We search for the thickness of a film with (110) faces that brings the band gap of GaAs (zinc blende) to 0.685 eV, with a tolerance of 0.004 eV. Each run uses PBEsol in VASP 6.6.1. The choice of settings is limited to 6, 10.1, 14.1 and 18.1 Å.

We start at 10.1 Å and obtain 0.674 eV. Too low, but a single point does not tell the direction. The second run, at 18.1 Å, gives 0.761 eV. We now know the answer lies between 10.1 Å and 18.1 Å. At 14.1 Å the result is 0.684 eV. This falls within the tolerance. The search is complete after three runs.

Below, the runs described above are listed in the order they were made.

```
thickness (Å)	band gap (eV)
10.1	0.674
18.1	0.761
14.1	0.684
```